Here we look for a biaxial strain in the (001) plane that brings the minimum direct gap of CuBS2 (I-42d) to 1.914 eV. The tolerance is 0.020 eV. The runs use PBEsol in GPAW. Only a fixed set of settings can be run: -2.4, -1.2, 0, +1.2 and +2.4 %.

Our first setting is 0 %. It gives 1.807 eV.
Too low. We do not yet know which way the setting should move. A second run at +2.4 % gives 1.628 eV.
A straight line through the last two runs reaches the target at about −1.4 %. The nearest available setting is −1.2 %. It gives 1.928 eV.
This is close enough to the target of 1.914 eV, and we stop after three runs.

The following table sums up the runs. Rows follow the order in which they were made.

\begin{tabular}{lr}
\hline
strain (\%) & minimum direct gap (eV) \\
\hline
0 & 1.807 \\
2.4 & 1.628 \\
-1.2 & 1.928 \\
\hline
\end{tabular}